### Finding the pressure that gives KLaZr2O6 (Pmm2) the wanted band gap

This section looks for the pressure that brings the band gap of KLaZr2O6 (Pmm2) to 5.189 eV within 0.008 eV. Each run is an HSE06@PBE calculation in GPAW. We did not relax the structures with the same method. They had already been relaxed with PBEsol. The available settings are 0, 2, 4, 6 and 8 GPa. Nothing in between can be computed.

We start at 0 GPa and get 5.274 eV. The first run used the setting at one end of the range, and its result was already too high. That leaves only the settings on one side, so the next run uses 4 GPa, which gives 5.192 eV. The result lies within the tolerance, which completes the search.